At which pressure the lattice parameter a of Lu2GaInSe6 (P-6m2) reaches 4.3001 Å, within 0.0050 Å, is determined below by a series of PET-OMAD-S+D3(BJ) calculations in UPET 0.3.1. The available runs are restricted to the settings 0, 1.5, 3 and 6 GPa.

At 0 GPa, the first run yields 4.3482 Å.

It is known that pressure usually shortens the lattice parameters. With the present value too high, the appropriate next setting is 3 GPa, and it gives 4.2972 Å.

The result agrees with the target of 4.3001 Å within the tolerance, so no further run is needed.

From interpolation between the runs, exactly 4.3001 Å corresponds to a setting of about 2.83 GPa.